## Matching a desired volume per atom within a set of crystals that contain sulfur

We wish to identify which of 9 crystals that contain sulfur comes within 0.300 Å³ of a volume per atom of 16.330 Å³. Each candidate is calculated separately in GPAW with LDA. Before we begin, we collect the known values of mean atomic mass for all candidates in a table.

```
candidate  structure  mean atomic mass (u)
Zn3HgSeS3       P3m1                  71.5
Cd3TeS2         P3m1                  88.2
NiSbS          P2_13                  70.8
MgSO4            I-4                  20.1
HfSeS           P2/m                  96.5
MoS2             R3m                  53.4
Ga2S3           Imm2                  47.1
PbSnS2          R-3m                  97.5
NbCu3S4        P-43m                  51.5
```

Earlier results for crystals that contain sulfur show that those with a higher mean atomic mass mostly have a larger volume per atom. We use this trend to guide our choice. A first calculation is made for Cd3TeS2. The result is 26.468 Å³. This is too high, so we next choose a crystal with a lower mean atomic mass: MgSO4, whose mean atomic mass is 20.1 u. It gives 16.475 Å³. This crystal meets the target within the tolerance, which concludes the search.